The goal is to find the pressure at which the minimum direct gap of AlBiO3 (R3c) comes to 2.900 eV, give or take 0.007 eV. The tool for this is PBEsol, run in GPAW 26.7.0. Runs were possible at a fixed set of values, namely 0, 2.5, 5 and 10 GPa.

At 0 GPa, the first calculation yields 2.940 eV. Starting at one end of the range gave a value above the target. The search can now only go in one direction. It continues with 5 GPa. The result there is 2.870 eV. Following a straight line through the last two points leads to about 2.9 GPa. The nearest setting on offer is 2.5 GPa, and it yields 2.903 eV. This result is close enough to the target of 2.900 eV. The search is over after three runs.